At what strain along [010] under uniaxial stress does the volume per atom of CoNiCu (Cm) reach 10.70 Å³, within 0.01 Å³? Calculations with PBEsol in VASP were used to find out. Calculations are available only at the following settings: -3, -2, -1 and 0 %.

The search begins at -3 %, which gives 10.59 Å³. The value so far is too low. Since stretching a crystal usually gives it more volume, the next setting to try is -1 %, which gives 10.67 Å³. A straight line through the last two runs reaches the target at about -0.3 %. The nearest available setting is 0 %, which gives 10.71 Å³. That meets the target within the tolerance, which ends the search after three runs.